Search among 12 crystals of space group P6/mmm for an elastic constant C44 of 81.37 GPa, within 7.00 GPa. Method: PET-MAD-S 1.6 in UPET, one candidate per run. Earlier calculations give the following values of mean nearest-neighbour distance for the candidates.

```
candidate  mean nearest-neighbour distance (Å)
YGa2                                      2.66
Ta4Cu3                                    2.57
NbGa2                                     2.64
Ti                                        2.71
WS2O                                      2.12
VB2                                       1.91
NbB2                                      2.01
YB2                                       2.18
ThRu3B2                                   2.36
LaRu3B2                                   2.35
SrSn2                                     3.14
TaB2                                      2.00
```

For crystals of space group P6/mmm, earlier results indicate that elastic constants C44 mostly fall as mean nearest-neighbour distances rise. Candidates are chosen accordingly. The search begins with ThRu3B2, which gives 95.25 GPa. Too high. Next is NbGa2, with the larger mean nearest-neighbour distance of 2.64 Å, giving 76.60 GPa. This crystal is the one sought. Search complete.